## Screening of crystals of space group Cm for a target band gap

The task is to find, among 11 crystals of space group Cm, one with a band gap of 1.123 eV within 0.080 eV. Candidates are calculated one by one with LAK in VASP. All structures come from an earlier relaxation with PBEsol.

The mean atomic mass of the candidates, known in advance, is listed below.

```
candidate,mean atomic mass (u)
Sc4GaInN6,37
GaB4P5,27
K2Ge2I3Br3,84
CsAuBr2Cl,105
Cs2Ge2I3Br3,103
InAg3,110
ZnSiO3,28
Y2HfTiO7,47
MgIn2As,82
AlGa6SbAs6,73
Rb2Ge2I3Br3,94
```

Among crystals of space group Cm, a higher mean atomic mass has mostly gone with a smaller band gap in earlier results, and the search uses this as a guide.

For the first candidate, Cs2Ge2I3Br3, the band gap comes out as 0.523 eV.

Since the value lies below the target, Rb2Ge2I3Br3 is chosen next for its lower mean atomic mass of 94 u. It yields 0.457 eV.

Against the rule of thumb, Rb2Ge2I3Br3 moved the result away from the target. The mean atomic mass alone does not decide the outcome. To raise the result, a crystal with a lower mean atomic mass is taken: MgIn2As (82 u). Its result is 0.000 eV.

The rule of thumb fails for MgIn2As, whose result moved away from the target. The mean atomic mass does not settle the matter alone. Since the value lies below the target, Y2HfTiO7 is chosen next for its lower mean atomic mass of 47 u. It yields 4.858 eV.

A straight line through the last two results puts the target at a mean atomic mass of about 74 u. Of the crystals left, AlGa6SbAs6 comes nearest (73 u) and gives 1.146 eV.

Its result meets the target of 1.123 eV within the tolerance, and the search among the crystals ends.